The mean nearest-neighbour distance of Al6CoPtRu4 (P4/mmm) depends on the biaxial strain in the (001) plane. We look for the setting that gives 2.5575 Å, within 0.0010 Å. Each run uses PBEsol in VASP. We restrict the search to the settings we can compute, which are -1, -0.5, 0, +0.5 and +1 %.

The search starts at 0 %, with a result of 2.5458 Å.

Our current result is too low. Because stretching a crystal usually moves its atoms apart, we choose +0.5 % next. That run gives 2.5514 Å.

Fit a straight line to the last two points. It predicts the target at about +1.04 %. At +1 %, the nearest setting, we obtain 2.5572 Å.

This is close enough. We end the search here.